Searching among crystals that contain oxygen for a target effective electron mass

This section identifies a crystal among 10 crystals that contain oxygen whose effective electron mass equals 0.48 mₑ within 0.05 mₑ. Each candidate is calculated in turn with BEEF-vdW in VASP 6.6.1.

Earlier calculations give the following values of band gap for the candidates.

```
candidate   structure  band gap (eV)
Y2TaN3O          Immm          0.361
Sr2SiGeO6        Pmma          0.598
Sr2Sb2S3O2       C2/m          1.219
TiZn2GeO6          R3          2.517
ScTaSn2O6       Fm-3m          2.029
Lu2TaN3O         Immm          0.373
Cu2O            Pn-3m          0.487
LuNbO4         I4_1/a          3.755
ScAl2Ag3O6       C2/m          1.602
CO2              Pnma          6.474
```

Among crystals that contain oxygen, earlier results indicate that the band gap and the effective electron mass mostly rise together, with a larger band gap pointing to a larger effective electron mass. This guides the search.

For Lu2TaN3O, the first candidate, the calculation gives 0.24 mₑ. The value falls short of the target. We therefore choose Sr2Sb2S3O2, whose band gap is larger at 1.219 eV, and obtain 0.40 mₑ. A straight line through the last two results puts the target at a band gap of about 1.642 eV. Of the remaining candidates, ScAl2Ag3O6 comes closest (1.602 eV) and gives 0.48 mₑ. This crystal is therefore the one we look for, and the search ends.